We look for the pressure at which LiBr (rock salt) has a volume per atom of 14.4 Å³. A deviation of up to 0.3 Å³ is accepted. Each run is a PBEsol calculation with ABINIT 10.8.3. The list of possible settings is fixed: 0, 5, 10, 15 and 20 GPa. Runs at other settings are not possible.

The first run, at 0 GPa, gives 19.8 Å³. So far the result is too high. From physics, pressure lowers the volume per atom. The next setting is chosen on the side this points to. 5 GPa gives 17.4 Å³. A straight line through the last two runs reaches the target at about 11.2 GPa. The nearest available setting is 10 GPa, which gives 16.0 Å³.

A linear estimate from the last two points puts the target near 15.7 GPa. We run 15 GPa, the closest setting. It gives 15.0 Å³. The last two runs suggest, by a straight line, a setting of about 18.0 GPa. The closest we can use is 20 GPa. It gives 14.2 Å³. This matches 14.4 Å³ within the tolerance. No further runs are needed.